### A target effective hole mass among crystals that contain mercury

Which of 16 crystals that contain mercury has an effective hole mass of 1.681 mₑ, within 0.060 mₑ? The effective hole mass is calculated with PBEsol in the unnamed plane-wave code, one candidate at a time. The following values of band gap for the candidates come from earlier calculations.

<table>
<tr><th>candidate</th><th>structure</th><th>band gap (eV)</th></tr>
<tr><td>Zn3HgTe3S</td><td>Pmm2</td><td>0.503</td></tr>
<tr><td>MgHgS2</td><td>Cm</td><td>1.056</td></tr>
<tr><td>Zn5HgSe2S4</td><td>Cm</td><td>1.181</td></tr>
<tr><td>Zn2CdHgSe2S2</td><td>Pm</td><td>0.361</td></tr>
<tr><td>ZnCd3HgS5</td><td>Cm</td><td>0.715</td></tr>
<tr><td>HgP4</td><td>P2_1/c</td><td>0.433</td></tr>
<tr><td>Zn2CdHgSeS3</td><td>Pm</td><td>0.433</td></tr>
<tr><td>BaMg2Hg3O6</td><td>C2/m</td><td>2.056</td></tr>
<tr><td>MgHg2S3</td><td>Imm2</td><td>0.536</td></tr>
<tr><td>Zn3HgSeS3</td><td>R3m</td><td>0.979</td></tr>
<tr><td>Mg3Zn2Hg3Se8</td><td>Cmm2</td><td>0.575</td></tr>
<tr><td>MgZnHgTe3</td><td>C222</td><td>0.712</td></tr>
<tr><td>Cu2HgSiSeS3</td><td>Cm</td><td>0.378</td></tr>
<tr><td>Mg2ZnHg3O6</td><td>C2/m</td><td>1.482</td></tr>
<tr><td>Mg2CdHg2Te5</td><td>C222_1</td><td>0.598</td></tr>
<tr><td>Cu6Hg3As4S12</td><td>R3</td><td>0.356</td></tr>
</table>

The choice rests on earlier results for crystals that contain mercury, in which a larger band gap mostly comes with a larger effective hole mass.

First up is ZnCd3HgS5, with a result of 0.254 mₑ. The result is too low. Next is Mg2ZnHg3O6, whose band gap is larger at 1.482 eV, and it gives 1.689 mₑ. Its result matches the target of 1.681 mₑ within the tolerance, and the search stops after two runs.